Search over strain along [0001] under uniaxial stress for a chosen band gap in ZnO (wurtzite)

The band gap of ZnO (wurtzite) is to be brought to 0.731 eV (tolerance 0.006 eV) by varying the strain along [0001] under uniaxial stress. Each run uses PBE in FLEUR MaX-R8.1. Available settings for the runs: -1.2, 0, +1.2 and +2.4 %. No other values can be run.

Starting at 0 %, the result is 0.748 eV. The value is above the target, and the direction is not yet known. Second run at -1.2 % gives 0.773 eV. A straight line through the last two runs reaches the target at about +0.8 %. Nearest available setting +1.2 %: 0.719 eV. The target 0.731 eV falls between the results of the neighbouring settings 0 % and +1.2 %. Neither is within tolerance. Best available: +1.2 %, 0.719 eV. By linear interpolation the target would be reached near +0.7 %.